Which of the crystals of four elements reaches a chosen shear modulus

The task is to find, among 11 crystals of four elements, a crystal with a shear modulus of 154 GPa within 4 GPa. We use PET-OMat-S in UPET 0.3.1 and treat the candidates one by one. Earlier calculations give the mean nearest-neighbour distance of each candidate, as the following table lists.

```
candidate	mean nearest-neighbour distance (Å)
ZnCdCo2O4 (Cm)	2.0191
TiNiIr2Si4 (Pm)	2.3559
ScAl2GaN4 (P4mm)	2.0208
ScInC3N6 (Cm)	1.3991
Hg4Te2SeS (C2/m)	2.8959
Rb4CuPBr3 (P-6m2)	3.1362
NaLi2LaBi2 (P-3m1)	3.0024
Zr2HfWO8 (P-4m2)	2.1121
Ga3InHg2Se8 (C2)	2.5051
TiNb4CN4 (R3m)	2.1880
LiInCo4Se8 (F-43m)	2.4303
```

The choice of the next candidate follows a trend seen in earlier results for crystals of four elements: a larger mean nearest-neighbour distance mostly comes with a lower shear modulus. The first candidate is TiNb4CN4, and its shear modulus comes out as 116 GPa. We are below the target and move to ScAl2GaN4, whose mean nearest-neighbour distance of 2.0208 Å is smaller. This gives 154 GPa. The result meets the target of 154 GPa, so this crystal is the one sought.